The task is to find which of 10 crystals that contain tellurium has a minimum direct gap of 0.170 eV, within 0.040 eV. The minimum direct gap is calculated for one candidate at a time with optB88-vdW in SIESTA. The geometries were not relaxed in these calculations but taken from an earlier relaxation with HSE06+D3. As a guide, the mean atomic mass of each candidate is tabulated below.

```
candidate    structure  mean atomic mass (u)
Bi2Sb2Te3S3         Pm                 114.0
La2Te2S           R-3m                 113.0
Sb2Te3            R-3m                 125.3
Bi2Te2S           R-3m                 141.0
Al2Bi2Te3S3         Pm                  95.1
YSiTe3           P-31m                 100.0
TeH4CN2         P2_1/c                  21.5
P2Te2S            R-3m                  69.8
Y2Bi2Te3S3          Pm                 107.5
In2Bi2Te3S3         Pm                 112.7
```

The choice is guided by a trend seen in earlier results for crystals that contain tellurium: where the mean atomic mass is higher, the minimum direct gap is mostly smaller. The search began with Bi2Sb2Te3S3. Its minimum direct gap came out as 0.254 eV. The result exceeds the target. The next candidate is therefore Sb2Te3, whose mean atomic mass is higher at 125.3 u. Its result was 0.168 eV. This identifies the crystal in question, and no further candidates were examined.